This entry searches 13 crystals of space group P3m1 for a longitudinal speed of sound of 6.636 km/s within 0.100 km/s. Each candidate is calculated in turn with PBEsol in the unnamed plane-wave code. For each candidate, the mean nearest-neighbour distance is known from earlier calculations:

| candidate | mean nearest-neighbour distance (Å) |
|---|---|
| TiNb2GeC4 | 2.0327 |
| Cu2AgRh | 2.5662 |
| InAgSeS | 2.7163 |
| Cd6SeS5 | 2.5326 |
| Al3PN2 | 1.9676 |
| NbWSiC | 2.2992 |
| ZrHf2VN4 | 2.1911 |
| Zn3HgSe2S2 | 2.3828 |
| Ge3C | 2.1203 |
| Si2Ge2SnC | 2.1886 |
| WMoGeC | 2.2928 |
| TiNbB | 2.2161 |
| AlWAsC | 2.1326 |

Earlier results for crystals of space group P3m1 show that those with a larger mean nearest-neighbour distance mostly have a lower longitudinal speed of sound. This trend guides the choice of candidates, and it applies only to crystals of space group P3m1.

Starting with Cd6SeS5, the calculated longitudinal speed of sound is 4.044 km/s. Below target, so a smaller mean nearest-neighbour distance is needed. Ge3C, at 2.1203 Å, gives 5.318 km/s. This is too low, so a crystal with a smaller mean nearest-neighbour distance is next: Al3PN2, with 1.9676 Å. It gives 8.277 km/s. A straight line through the last two results puts the target at a mean nearest-neighbour distance of about 2.0523 Å. TiNb2GeC4 comes nearest among those left (2.0327 Å) and gives 6.591 km/s. This crystal is the one that was looked for. No further candidates are checked.